Search over biaxial strain in the (010) plane for WMo3Te4Se4 (Imm2), target band gap 0.527 eV within 0.008 eV, using rVV10 in VASP. Choice of setting is restricted to 0, +0.75, +1.5 and +2.25 %.

First run at 0 %: 0.697 eV. Too high at the first run, which used the outermost setting. The next run therefore uses +1.5 % and gives 0.594 eV.

By a linear estimate the target lies at about +2.48 %. Next run at +2.25 %, the nearest setting: 0.530 eV. The target of 0.527 eV is met within tolerance, so the search stops here.